Screening crystals of space group Cmmm by bulk modulus

The aim is to find, among 14 crystals of space group Cmmm, one with a bulk modulus of 55.9 GPa to within 9.0 GPa. Each candidate was calculated in turn with PET-OMAD-S in UPET 0.3.1. Previous calculations provide the mean nearest-neighbour distance for every candidate, listed below.

```
candidate  mean nearest-neighbour distance (Å)
Si2GeSnO8                               1.8241
ZrGeO4                                  1.9389
BaHfInSi2                               2.7471
Mg4TeSeS2                               2.6929
Ta4Si3Ge                                2.5822
NbMo3                                   2.7038
HfTiN                                   2.1190
ReWO6                                   1.8789
Ta5WC6                                  2.2003
SrCaPd4P4                               2.4910
BaLaAl8                                 2.7728
Zr4C3O                                  2.2970
WMoO4                                   1.9641
Hf4Si3Ge                                2.6963
```

Going by earlier results for crystals of space group Cmmm, candidates with a larger mean nearest-neighbour distance should mostly have a lower bulk modulus, so the choice is made on that basis.

First up is Ta4Si3Ge: its bulk modulus comes out at 180.4 GPa.

The result is above the target, so we moved to BaLaAl8, whose mean nearest-neighbour distance is larger at 2.7728 Å. It gives 57.1 GPa.

That identifies the crystal sought, and no further candidates are needed.